In this part we want to find the biaxial strain in the (001) plane at which the density of Sr2MgWO6 (Fm-3m) reaches 6.25 g/cm³, within 0.02 g/cm³. To answer this we ran calculations with PBEsol in Quantum ESPRESSO 7.5. Our choice was restricted to the settings we could actually run, which were 0, +1.2, +2.4 and +3.6 %.

We started at 0 % and got 6.47 g/cm³. So far the value is too high. We know that stretching a crystal usually lowers its density, so the next step was +1.2 %, which gave 6.36 g/cm³. A linear estimate based on the last two runs gives about +2.4 %. We ran +2.4 %, as close to that as possible, and obtained 6.26 g/cm³. So the answer is +2.4 %, where the value is 6.26 g/cm³. Getting there took three runs.